Using EAM in LAMMPS, I searched for the pressure at which AgAuPd2 (C2/m) has a mean nearest-neighbour distance of 2.73 Å, within 0.01 Å. Runs were only possible at 0, 5, 10 and 15 GPa, so the answer is limited to those points.

At 0 GPa, the first calculation comes out at 2.79 Å. Given that pressure usually brings the atoms closer together and that the result is too high, 10 GPa is next. That run returned 2.75 Å.

Drawing a straight line through the last two points puts the target near 15.0 GPa. At 15 GPa, the closest setting available, the result is 2.73 Å. With that, the target is met within tolerance and no further runs are needed.